Searching crystals that contain ruthenium for a target formation energy

Among 14 crystals that contain ruthenium, I search for a formation energy of −0.324 eV/atom within 0.030 eV/atom, using r2SCAN+SOC in the unnamed code for one candidate after another. For all candidates, the mean atomic mass is known in advance:

```
candidate	structure	mean atomic mass (u)
LaRu2	P6/mmm	113.7
Al2Ru	Cmcm	51.7
Ta2RuCN2	Pm	83.8
IrRuWMo	Pmmm	143.3
InRu2Pb3	Fmmm	156.4
ScGa2Ru	Heusler	71.4
ScZn2Ru	Heusler	69.2
TiNb2Ru3	P4/mmm	89.5
Ta2NbRuN4	Pmm2	76.5
RuB2	P6_3/mmc	40.9
TiTa2Ru3	P4/mmm	118.8
ScCd2Ru	Heusler	92.7
Al5Ru	Pmmm	39.3
In3Ru2Pb	Fmmm	125.6
```

Among crystals that contain ruthenium, those with a higher mean atomic mass have mostly shown a higher formation energy in earlier results. I relied on this when selecting candidates. I start with In3Ru2Pb, whose formation energy comes out at 0.003 eV/atom. Too high, so next comes Ta2RuCN2 with a lower mean atomic mass of 83.8 u, giving −0.343 eV/atom. So this crystal is the one I was looking for, found after two runs.